## A crystal with a wanted ionisation energy among films that contain phosphorus

Using Quantum ESPRESSO and PBE, the ionisation energy of 12 films that contain phosphorus is calculated candidate by candidate until one reaches 4.74 eV within 0.07 eV.

From earlier calculations we already have the mean nearest-neighbour distance for every candidate:

| candidate | crystal structure | film | mean nearest-neighbour distance (Å) |
|---|---|---|---|
| Li3PSe2S2(110) | Fmm2 | 8.7 Å | 2.2509 |
| AlGaTlP3(010) | Imm2 | 8.0 Å | 2.4072 |
| Ga2InAsP2(100) | Imm2 | 8.1 Å | 2.4157 |
| In3SbP2(100) | I-4m2 | 4.4 Å | 2.5655 |
| GaP(0001) | R-3m | 6.4 Å | 2.2772 |
| AlP(10-10) | wurtzite | 6.7 Å | 2.3156 |
| NbP(110) | I4_1md | 8.3 Å | 2.4812 |
| AlIn2As2P(010) | Cm | 8.4 Å | 2.4710 |
| BaCuP(11-20) | P6_3/mmc | 8.5 Å | 2.5692 |
| AlGaInP3(11-20) | P3m1 | 4.0 Å | 2.3483 |
| AlInSbP(11-20) | P3m1 | 4.3 Å | 2.4612 |
| InP(11-20) | wurtzite | 4.2 Å | 2.5127 |

Among films that contain phosphorus, earlier results show that the ionisation energy is mostly lower where the mean nearest-neighbour distance is larger. This rule guides the search.

1. For GaP(0001), the first candidate, the result is 4.87 eV.
2. To bring the result down, the search picks a crystal with a larger mean nearest-neighbour distance: AlP(10-10) (2.3156 Å). It gives 5.76 eV.
3. Here the rule of thumb fails: AlP(10-10) lies further from the target, so more than mean nearest-neighbour distance matters. The search proceeds. To bring the value down, AlInSbP(11-20) is calculated (mean nearest-neighbour distance 2.4612 Å, larger): 5.27 eV.
4. Too high, then. Next is InP(11-20), whose mean nearest-neighbour distance of 2.5127 Å is larger, and it yields 5.60 eV.
5. For InP(11-20), the outcome runs against the tendency, so mean nearest-neighbour distance does not account for everything. The search goes on. To bring the result down, the search picks a crystal with a larger mean nearest-neighbour distance: BaCuP(11-20) (2.5692 Å). It gives 2.90 eV.
6. By a straight line through the two latest results, the target lies near a mean nearest-neighbour distance of 2.5307 Å. Trying In3SbP2(100) (2.5655 Å) gives 4.72 eV.

Here we have found the crystal in question, and no further run is needed.